This memo describes a search for the pressure at which Ta2O5 (C2/c) has a band gap of 3.742 eV, within 0.009 eV. Each run is a calculation with r2SCAN in the unnamed plane-wave code. Runs are possible at 0, 3, 6 and 9 GPa and at no other setting.

The search begins at 0 GPa. The result is 3.666 eV. The starting setting sat at the edge of what is available, and the value it produced is too low. That leaves only settings on one side. Running 3 GPa next gives 3.741 eV. This meets the target: at 3 GPa, the value is 3.741 eV. In total, two runs were needed.